Targeting a given work function within films that contain selenium

Among 14 films that contain selenium, we seek one whose work function is 4.66 eV within 0.03 eV, calculating candidates one by one with PBEsol in VASP 6.6.1. For each candidate, the mean nearest-neighbour distance is known from earlier calculations and appears in the following table.

```
candidate,crystal structure,film,mean nearest-neighbour distance (Å)
PbSe(110),rock salt,10.8 Å,2.9414
OsSbSe(001),P2_1/c,8.8 Å,2.4565
NiSe(10-10),NiAs type,9.5 Å,2.4270
Ce2SeO2(0001),–,"12 Å, Se at the surface",2.5045
SbSe3(100),P4/mmm,8.7 Å,2.6605
PdSbSe(001),P2_13,12.6 Å,2.5782
Cu3SeO2(101),–,"8 Å, Se at the surface",1.9666
GaIn2Te2Se(11-20),P3m1,4.2 Å,2.7300
CoPtSeO(11-20),R3m,9.2 Å,2.0008
Pt2Te2SeS(11-20),P3m1,3.9 Å,2.4335
Mo3Si3Se2O10(100),–,"10 Å, Se at the surface",1.8738
PtTeSe(11-20),P3m1,9.8 Å,2.4962
PdSe2(100),Pa-3,9.3 Å,2.4530
TlNi2Se2(101),I4/mmm,11.0 Å,2.4181
```

Earlier results for films that contain selenium show that those with a larger mean nearest-neighbour distance mostly have a smaller work function, and this guides the choice of candidates. The search opens with Ce2SeO2(0001), at 5.39 eV. This is too high, so a crystal with a larger mean nearest-neighbour distance is next: PbSe(110), with 2.9414 Å. It gives 4.42 eV. A straight line through the last two results puts the target at a mean nearest-neighbour distance of about 2.8333 Å. Of the remaining candidates, GaIn2Te2Se(11-20) comes nearest with 2.7300 Å and gives 4.64 eV. This is the crystal that matches 4.66 eV, found after three runs.